Among 12 films that contain oxygen, the search looks for one with an ionisation energy of 7.493 eV, within 0.100 eV. Each candidate is calculated separately with PBEsol in Quantum ESPRESSO. Earlier calculations provide the band gap for the candidates as follows.

```
candidate       crystal structure                    film  band gap (eV)
ZrSiO4(001)                     –   8 Å, O at the surface           4.13
IrWO4(100)                P-42_1m                   9.2 Å           0.22
Sc2BiBrO4(101)             P4/mmm                   3.6 Å           2.40
YTaO4(010)                   P2/c                  10.8 Å           4.13
GaInO3(0001)                  R-3                   9.4 Å           1.91
ScGaO3(001)                  Pnma                   7.5 Å           2.91
MgSiO3(001)                  C2/c                   9.8 Å           3.06
MnSeO3(100)                  Pnma                   6.0 Å           0.85
AlHO2(001)                   Pa-3                  11.9 Å           4.28
Li2TiO3(010)                 Immm                   5.9 Å           1.18
TiO2(100)                       –  14 Å, O at the surface           2.18
LaSO(110)                    Cmce                   5.4 Å           2.09
```

Among films that contain oxygen, a larger band gap mostly goes with a higher ionisation energy, according to earlier results. This guides the choice of candidates.

First calculated is Sc2BiBrO4(101). Its ionisation energy comes out as 5.839 eV. The result lies below the target. Next is ZrSiO4(001), whose band gap of 4.13 eV is larger, and the calculation gives 7.431 eV. With this value inside the tolerance, the crystal is the one sought, and the workflow finishes after two runs.